For GeBiSbTe4 (C2/m), the biaxial strain in the (001) plane giving a mean nearest-neighbour distance of 2.997 Å, with a tolerance of 0.001 Å, was searched for. The calculations were carried out at the MACE-MPA-0 level using MACE. For this search, computations are limited to the settings -2.4, -1.6, -0.8 and 0 %.

The starting point was 0 %, for which 2.999 Å was found. A value that is too high has been obtained up to this point. Since stretching a crystal usually moves its atoms apart, the setting -0.8 % is selected next, and the result is 2.997 Å. This lies within the tolerance, and the search is ended.